We are given 11 crystals that contain arsenic and wish to find one whose minimum direct gap lies within 0.06 eV of 0.42 eV. The minimum direct gap is computed for a single candidate at a time, with r2SCAN in GPAW. It should be borne in mind that the atomic positions and cell shapes come from a prior relaxation with LDA.

The table lists the candidates together with their mean atomic masses, which are already known.

```
candidate,structure,mean atomic mass (u)
Ga3SbAsP,Imm2,72.80
Al3Sb2As,Imm2,66.56
In3AsP2,P3m1,80.22
Al2GaAs3,I-4m2,58.08
GaIn2As3,I-4m2,87.35
In2AsP,P-4m2,83.88
Ga2InSb2As,I-4m2,95.45
Al4GaAs5,Imm2,55.23
Al2In2As3P,Pm,67.42
Ga2SbAs,P-4m2,84.03
GaInAsP,R3m,72.61
```

For crystals that contain arsenic, earlier results indicate that the minimum direct gap is mostly smaller where the mean atomic mass is higher. We let this steer the search.

We begin with Ga2InSb2As, and its minimum direct gap is found to be 0.33 eV. Too low, so a lower mean atomic mass is wanted. We take GaIn2As3 (87.35 u), which yields 0.41 eV. This is the crystal we were looking for, so the search ends here.